### Finding a crystal with a given minimum optical phonon frequency among crystals of space group P6/mmm that contain boron

This search covers 12 crystals of space group P6/mmm that contain boron. The target minimum optical phonon frequency is 440.6 cm⁻¹, with a tolerance of 20.0 cm⁻¹. One candidate at a time is calculated with PBEsol, using the unnamed code.

We already have the mean nearest-neighbour distance of each candidate from earlier calculations. The values are as follows.

| candidate | mean nearest-neighbour distance (Å) |
|---|---|
| NbB2 | 2.0007 |
| LuB2 | 2.1032 |
| SrPt6B2 | 2.2398 |
| TiB2 | 1.9482 |
| LuRh3B2 | 2.3308 |
| ScB2 | 2.0393 |
| VB2 | 1.9069 |
| LuCo3B2 | 2.1815 |
| ScNbB4 | 2.0071 |
| YPt6B2 | 2.2279 |
| LaAg3B2 | 2.4481 |
| ZrB2 | 2.0569 |

Among crystals of space group P6/mmm that contain boron, a larger mean nearest-neighbour distance mostly goes with a lower minimum optical phonon frequency. Earlier results show this. We use it to choose the next candidate. We start with LaAg3B2. The calculation gives 86.4 cm⁻¹. Since the result is too low, the next candidate has a smaller mean nearest-neighbour distance. It is LuB2, whose mean nearest-neighbour distance is 2.1032 Å. The calculation gives 362.9 cm⁻¹. By a straight line through the last two results, the target lies near a mean nearest-neighbour distance of 2.0063 Å. We take ScNbB4, whose mean nearest-neighbour distance of 2.0071 Å is closest among those left. It gives 248.9 cm⁻¹. Against the rule of thumb, ScNbB4 moved the value away from the target. The mean nearest-neighbour distance is therefore not the only thing that matters. The search proceeds. Since the result is too low, the next candidate has a smaller mean nearest-neighbour distance. It is VB2, whose mean nearest-neighbour distance is 1.9069 Å. The calculation gives 487.6 cm⁻¹. A linear estimate suggests a mean nearest-neighbour distance of about 1.9266 Å. No remaining candidate is closer to this than TiB2, at 1.9482 Å. The calculation gives 526.0 cm⁻¹. The result for TiB2 is further from the target than before. This runs against the rule of thumb. Other factors besides the mean nearest-neighbour distance play a part. The search continues. Since the result is too high, the next candidate has a larger mean nearest-neighbour distance. It is NbB2, whose mean nearest-neighbour distance is 2.0007 Å. The calculation gives 435.2 cm⁻¹. This is within the tolerance of the target. This crystal is the one we were looking for.